Goal: a band gap of 1.77 eV (tolerance 0.01 eV) for Al2GaP3 (P3m1), by adjusting the strain along [0001] under uniaxial stress. Method: rSCAN in GPAW. The available settings are limited to 0, +1, +2 and +3 %, and I have no runs at any other value.

At 0 %, the first result was 1.89 eV. Because the first result was too high at the extreme setting, only one side of the range is left to search. I took +1 % next and obtained 1.86 eV. I continued in the same direction to +2 %, since the previous step had not gone far enough. It gave 1.81 eV. From a straight line through the last two runs I expected the target near +2.8 %. The run at +3 %, the nearest setting, gave 1.77 eV. The result lies within the tolerance of the target, so no further runs are needed.